Among 10 crystals that contain indium, one with a band gap of 1.17 eV (tolerance 0.06 eV) is sought. Each candidate is calculated in turn at the LDA level in SIESTA 5.4.2. Structures were taken from a prior relaxation with PBE.

The mean atomic mass of each candidate is already known and is listed below.

| candidate | structure | mean atomic mass (u) |
|---|---|---|
| In3As2P | P3m1 | 87.5 |
| Sc2GaInN4 | I-4m2 | 41.3 |
| ZnIn6SnN8 | P3m1 | 61.6 |
| In4Co3Ni3AgPd | Pm | 85.5 |
| InAlSb2 | R3m | 96.3 |
| InAu | P4/mmm | 155.9 |
| AlGaIn4P6 | Pm | 61.8 |
| MgGaInO4 | R3m | 39.0 |
| AlGa2In3AsP5 | P1 | 61.7 |
| Al2GaInP4 | Pm | 45.3 |

Earlier results show that band gaps of crystals that contain indium mostly fall as their mean atomic masses rise. The choice of candidates follows this. First run: AlGa2In3AsP5, with a band gap of 0.64 eV. The result falls short of the target. The next candidate has a lower mean atomic mass: MgGaInO4 (39.0 u), which gives 1.79 eV. From a straight line through the two most recent results, the target lies at a mean atomic mass of about 51.2 u. The next run is therefore Al2GaInP4 (mean atomic mass 45.3 u), giving 1.17 eV. This meets the target of 1.17 eV, so the search ends with this crystal after three runs.